At which biaxial strain in the (001) plane does the Fermi velocity of WMo2 (Fmmm) come to 7.456 ×10⁵ m/s? The tolerance is 0.020 ×10⁵ m/s. Runs are done with PW91 in FLEUR. Structures come from an earlier relaxation with PBE. The available settings are -1.5, -0.75, 0, +0.75 and +1.5 %. No others can be run.

At 0 %, the first calculation gives 7.548 ×10⁵ m/s. The value lies above the target. A second run at -0.75 % should show the direction. It gives 7.638 ×10⁵ m/s. The last two points on a straight line give about +0.77 % for the target. The run goes to +0.75 %, the nearest option, and gives 7.443 ×10⁵ m/s. This lies within the tolerance. The search ends.